# Finding the pressure that gives BiSbTe2Se (C2) a specified mean nearest-neighbour distance

The task is to find the pressure at which the mean nearest-neighbour distance of BiSbTe2Se (C2) reaches 2.838 Å, within 0.001 Å. This is answered by calculations with PET-OMAD-S in UPET 0.3.1. Only the settings 0, 1, 2 and 3 GPa are available for the runs.

Starting at 0 GPa, the calculation gives 2.832 Å.

The first run, at the extreme setting, gave a value that was too low, which leaves only one direction open. The run at 1 GPa comes next and yields 2.835 Å.

A straight line through the last two runs reaches the target at about 2.0 GPa. The nearest available setting is 2 GPa, which gives 2.838 Å.

This lies within the tolerance of the target value, and no further runs are needed.